### Looking through elemental crystals for a given longitudinal speed of sound

The question is which of 13 elemental crystals has a longitudinal speed of sound of 2.465 km/s, within 0.100 km/s. The longitudinal speed of sound is calculated for one candidate at a time with PBE in CP2K 2026.2.

Earlier calculations already give the volume per atom for every candidate. These values are collected in the following table.

```
candidate     volume per atom (Å³)
Zr (fcc)                     23.21
Ni (fcc)                     10.89
Pd (fcc)                     15.47
Sn (diamond)                 37.19
Si (diamond)                 20.41
Tc (hcp)                     14.63
Ge (R-3)                     21.80
Sc (fcc)                     24.72
Pt (fcc)                     15.65
Mo (bcc)                     15.91
Sc (P6/mmm)                  24.51
Ir (fcc)                     14.42
In (fcc)                     27.70
```

For elemental crystals, those whose volume per atom is larger have mostly had a longitudinal speed of sound that is lower, according to earlier results. That guides which candidate comes next.

Mo is calculated first and gives 6.446 km/s. The result is above the target. I turn to a crystal with a larger volume per atom, In (27.70 Å³), which gives 2.444 km/s. So this is the crystal that fits the target of 2.465 km/s. The search ends after two runs.